We wish to identify which of 12 single layers comes within 0.05 mₑ of an effective hole mass of 0.22 mₑ. Each candidate is calculated separately in FLEUR MaX-R8.1 with LDA (VWN). It should be mentioned that the crystal structures were taken from an earlier relaxation with PBE+D3(BJ). Earlier calculations have already given the band gap of every candidate. These values are collected in the following table.

| candidate | band gap (eV) |
|---|---|
| Bi2TeSe2 | 1.07 |
| MgI2 | 3.49 |
| In2TeSe | 1.01 |
| ZrNCl | 1.87 |
| SnS2 | 1.39 |
| Sb2Te3 | 0.70 |
| WS2 | 1.91 |
| MoSeS | 1.68 |
| ZrSe2 | 0.30 |
| MoS2 | 1.78 |
| WSeS | 1.77 |
| CaClF | 3.28 |

It helps to know a trend seen in earlier results for single layers: a larger band gap usually comes with a larger effective hole mass. We rely on this trend when picking candidates.

To begin with, we calculate MgI2 and find an effective hole mass of 0.56 mₑ. Because this is too high, the next run is for CaClF, a crystal with a smaller band gap (3.28 eV). It yields 1.43 mₑ. Contrary to the rule of thumb, CaClF moves the result away from the target. We should keep in mind that other factors besides the band gap play a part. We are above the target, so we look for a smaller band gap. The choice falls on WS2, with 1.91 eV, which gives 0.42 mₑ. A linear estimate from the last two results suggests a band gap of roughly 1.64 eV. Among those left, MoSeS is the nearest, at 1.68 eV. Its result is 0.67 mₑ. Here the rule of thumb fails: the result for MoSeS is further from the target. The band gap is a useful guide, but not a complete one. Since the value is too high, the next candidate should have a smaller band gap. We take Bi2TeSe2 (1.07 eV) and find 0.67 mₑ. The result exceeds the target. Following the rule of thumb, we move to a smaller band gap and calculate Sb2Te3, whose band gap is 0.70 eV. The result is 0.22 mₑ. This crystal therefore meets the target of 0.22 mₑ, and the search is complete. It took six runs.